The task: find one of 15 crystals that contain indium whose band gap is 0.5 eV, within 0.1 eV. We calculate candidates one by one with WC in Quantum ESPRESSO 7.5. Before these calculations we relax all structures with PBEsol.

Each candidate comes with a known mean atomic mass, listed below.

```
candidate,structure,mean atomic mass (u)
Al3InO6,R3,29.2
Ga2InP3,I-4m2,57.9
ScInN2,P3m1,46.9
InAu3,Pmmn,176.4
YSc2InN4,P4/mmm,43.7
NaInS2,R-3m,50.5
AlGaIn2N4,P3m1,47.8
GaInN2,R-3m,53.1
In5Cu3Sn3Sb,Amm2,103.6
GaIn4N5,R-3m,59.9
MgZnIn4O8,F-43m,48.4
Ga2InSb3,I-4m2,103.3
ScAlIn2N4,Pm,44.7
Y4AlGaIn4N10,P2/m,52.6
GaIn3Sb2P2,Amm2,90.0
```

Earlier results for crystals that contain indium show that those with a higher mean atomic mass mostly have a smaller band gap. We use this to guide the choice.

1. The search begins with ScAlIn2N4, at a band gap of 1.2 eV.
2. Too high. GaIn4N5 has a higher mean atomic mass, 59.9 u. Its result is 0.2 eV.
3. A straight line through the two latest results points to a mean atomic mass near 55.3 u. The remaining candidate closest to this is GaInN2 (53.1 u). The calculation yields 0.5 eV.

So this crystal is the one we want. The search ends.